The question addressed here is the strain along [010] under uniaxial stress needed for the transverse strain of Ti6CN5 (P2/m) to reach 0.736 % within 0.070 %. It is answered by PBEsol calculations run in VASP. Calculations are available only at -3, -1.5, +1.5 and +3 %.

The search starts at -1.5 %, where the result is 0.368 %.

So far the value is too low. It is known that a crystal that is stretched in one direction usually shrinks across it. The next run accordingly used -3 % and obtained 0.748 %. This meets the target 0.736 % within the tolerance, and no further run is needed.